Among 11 crystals that contain silver, one with a mean nearest-neighbour distance of 2.22 Å, within 0.03 Å, was searched for by calculating candidates one by one with SevenNet-0 in SevenNet.

The table below lists the known mean atomic mass of each candidate.

```
candidate     structure  mean atomic mass (u)
CuAgHgSnSe4        Aem2                   101
CuAgSi4As6           Cm                    61
InAg3        Cu3Au type                   110
SrAgSCl          P4/nmm                    66
KNa2Ti2AgO6          C2                    32
AgPt2Ru            P3m1                   150
CaAgO2             Cmme                    45
InAg3            I4/mmm                   110
AgInTe2           I-42d                   119
NiAg2Sn            Pmmn                    98
AgMo7             Im-3m                    97
```

Guided by earlier results for crystals that contain silver, candidates were chosen on the basis that a higher mean atomic mass mostly goes with a larger mean nearest-neighbour distance among them. For KNa2Ti2AgO6, the first candidate, the calculated mean nearest-neighbour distance is 2.07 Å. With the value below the target, we turned to CuAgSi4As6, whose mean atomic mass is higher at 61 u, giving 2.41 Å. From the last two results, a straight line meets the target at a mean atomic mass of roughly 45 u. Among those left, CaAgO2 is nearest with 45 u, and its result is 2.23 Å. No other candidates were needed, because this crystal meets the target of 2.22 Å within the tolerance.